## Screening crystals that contain scandium for a given formation energy

The aim of this search is a formation energy of -1.833 eV/atom within 0.100 eV/atom among 12 crystals that contain scandium. The formation energy of each candidate was calculated individually with r2SCAN+rVV10 in VASP.

Each candidate's volume per atom was already available from earlier calculations. I list them here.

| candidate | structure | volume per atom (Å³) |
|---|---|---|
| ScGaN2 | P3m1 | 12.88 |
| Sc2GeTe4 | R-3m | 31.17 |
| ScAlAs2 | P4/mmm | 19.57 |
| ScBP2 | P-3m1 | 15.04 |
| ScGe2BiSe5 | R3m | 25.42 |
| ScGaN2 | R-3m | 10.38 |
| LaScO3 | P3m1 | 13.74 |
| ScPbPI2 | P-6m2 | 39.38 |
| ScFeO3 | P4mm | 11.91 |
| LaScAl2O6 | P-3m1 | 11.78 |
| YSc2AlN4 | Pmm2 | 11.59 |
| ScBN2 | Aem2 | 9.73 |

To choose among the candidates, I relied on earlier results for crystals that contain scandium: in these, the formation energy is mostly higher where the volume per atom is larger.

1. The first candidate is ScAlAs2, whose formation energy comes out as -0.864 eV/atom.
2. To bring the result down, I turned to YSc2AlN4, which has a smaller volume per atom of 11.59 Å³. Its result is -1.851 eV/atom.

With this result, the crystal meets the target value -1.833 eV/atom, and no further candidates were needed.